The mean nearest-neighbour distance of CdCu2SnO4 (P312) depends on the biaxial strain in the (10-10) plane, and PBEsol runs in the unnamed code are used to find where it reaches 1.9156 Å, within 0.0010 Å. Calculations can be performed at 0, +1, +2 and +3 % only.

Starting at 0 %, the run returns 1.9071 Å. +2 % is chosen next because the value is too low and stretching a crystal usually moves its atoms apart. The calculation returns 1.9250 Å. From the last two runs, a linear estimate places the target at about +0.9 %. At +1 %, the nearest setting available, the result is 1.9159 Å. The result matches the target 1.9156 Å within the tolerance, so no further runs are needed.